The candidates are 15 crystals of four elements. The goal is a volume per atom of 24.77 Å³, within 0.90 Å³. Each candidate is calculated separately with PBE in VASP 6.6.1. The mean atomic mass of every candidate is already known and is listed below.

```
candidate    structure  mean atomic mass (u)
V2Al3Cu2Ge5       Cmcm                    56
YTiTa2O8            C2                    52
YScTi2O6         P-3m1                    33
Cs2NbSbO6       P4/mmm                    58
CaZnCr4S8        F-43m                    41
CaZrSeC           P3m1                    56
SmTb4Mn2Bi      I4/mcm                   138
Sr4ScNbO8         C2/m                    44
Mn2Fe3CoNi4       P4mm                    57
Cs2LiYCl6        Fm-3m                    57
Al4Ga4P3N5          Pm                    34
BaSrMg4Bi4       P-3m1                   116
InSbAsP           Pmm2                    86
Mg2Cd3Te4Se        R3m                    98
Ta3Nb3P5C          R32                    82
```

Among crystals of four elements, a higher mean atomic mass mostly goes with a larger volume per atom. The search uses this to choose the next candidate.

Cs2NbSbO6 is calculated first. It gives 14.41 Å³. Since the value is too low, the next crystal needs a higher mean atomic mass. Mg2Cd3Te4Se has a mean atomic mass of 98 u. Its calculated value is 34.11 Å³. A straight line through the last two results puts the target at a mean atomic mass of about 79 u. Among the remaining candidates, Ta3Nb3P5C comes nearest, at 82 u. It gives 18.47 Å³. The linear estimate through the last two points is a mean atomic mass of about 88 u. No remaining candidate matches it exactly. InSbAsP is nearest, at 86 u, and gives 24.63 Å³. This is the crystal the search was looking for. It was found after four runs.